We are looking among 17 crystals that contain oxygen for one with a band gap of 2.72 eV, give or take 0.20 eV. Candidates are calculated one by one with PBE in VASP.

Earlier calculations give the following formation energy for each candidate.

| candidate | structure | formation energy (eV/atom) |
|---|---|---|
| MgFeS2O8 | Amm2 | −1.5957 |
| RbK2Cr2AgO8 | P-3m1 | −1.8145 |
| La2AlGaO6 | P4/mmm | −2.9604 |
| ScNbO4 | Pc | −2.9884 |
| TiGeO3 | cubic perovskite | −2.0036 |
| Co2ReWO8 | P2 | −1.4751 |
| TiRuW2O8 | Pm | −1.9689 |
| Ba2LaTi3O8 | P4/mmm | −3.0406 |
| BaZr2SnO6 | Pmm2 | −2.8712 |
| Ca2ZrTiO6 | Pmm2 | −3.1620 |
| K2MgZrO4 | F-43m | −2.3303 |
| Hf2SiGeO8 | Immm | −2.7166 |
| Y2O3 | C2/m | −3.5662 |
| CdW2SnO8 | P2 | −1.8548 |
| Zr8O13 | R-3 | −3.1120 |
| TaGePbBiO6 | F-43m | −1.4220 |
| KLaHf2O6 | Imm2 | −3.2911 |

Within crystals that contain oxygen, the band gap is mostly smaller when the formation energy is higher, based on earlier results. We lean on that here.

1. Starting with TiGeO3, we get a band gap of 1.99 eV.
2. Below target, so on to K2MgZrO4, where the formation energy is lower (−2.3303 eV/atom). It gives 1.97 eV.
3. That went the wrong way. K2MgZrO4 does not follow the rule of thumb, which tells us formation energy is not all that counts. On with the search. Since the value is too low, we try Hf2SiGeO8, which has a lower formation energy of −2.7166 eV/atom. Result: 1.56 eV.
4. The result for Hf2SiGeO8 moved away from the target, against the rule of thumb, so formation energy is clearly not the whole story. We carry on. Since the value is too low, we try KLaHf2O6, which has a lower formation energy of −3.2911 eV/atom. Result: 4.00 eV.
5. A straight line through the last two results puts the target at a formation energy of about −2.9897 eV/atom. Of the crystals left, ScNbO4 comes nearest, at −2.9884 eV/atom, and it gives 2.59 eV.

The search is done, since this crystal is the match. Total: five runs.